**The elastic constant C12 of crystals that contain tin: a screening for a specified value**

From a set of 12 crystals that contain tin, a crystal with an elastic constant C12 of 169 GPa, within 5 GPa, is to be found. For this, PBEsol calculations in VASP are carried out on one candidate after another. The mean nearest-neighbour distance of each candidate is known from earlier calculations and is listed below.

| candidate | mean nearest-neighbour distance (Å) |
|---|---|
| Si7SnC8 (F-43m) | 1.902 |
| CdSnAs2 (I-42d) | 2.628 |
| Rb2SnCl6 (Fm-3m) | 2.695 |
| SnPb2Se3 (I4/mmm) | 2.997 |
| Si5Sn3 (P-4m2) | 2.514 |
| GeSnO4 (I4_1/a) | 1.839 |
| Ba3HfSn2O9 (P-3m1) | 2.238 |
| Ca3SnO (Pm-3m) | 2.588 |
| Si7Sn (P-43m) | 2.395 |
| RhSn (NiAs type) | 2.665 |
| GeSn2N4 (R3m) | 2.015 |
| LiMgAgSn (F-43m) | 2.876 |

In earlier results for crystals that contain tin, the mean nearest-neighbour distances and elastic constants C12 mostly move in opposite directions: a larger mean nearest-neighbour distance goes with a lower elastic constant C12. The search draws on this.

The first crystal taken up is Si7Sn, and its elastic constant C12 is found to be 57 GPa.

To bring the result up, a candidate with a smaller mean nearest-neighbour distance is needed. The next calculation is for GeSnO4, with a mean nearest-neighbour distance of 1.839 Å, and gives 169 GPa.

The result matches the target of 169 GPa within the tolerance, so this crystal is the one sought, found after two runs.